You wanted to know what pressure brings the lattice parameter b of CO2 (Pnma) to 4.9076 Å, give or take 0.0200 Å. I ran HSE06+D3 calculations in VASP to find out. The calculations can only be run at 0, 1, 2 and 3 GPa.

At 1 GPa, the starting point, the result was 5.1081 Å.

Because pressure usually shortens the lattice parameters, a value that is too high tells you which side of the range to search. I therefore went to 3 GPa and got 4.8969 Å.

That falls within the tolerance, so no further runs were needed.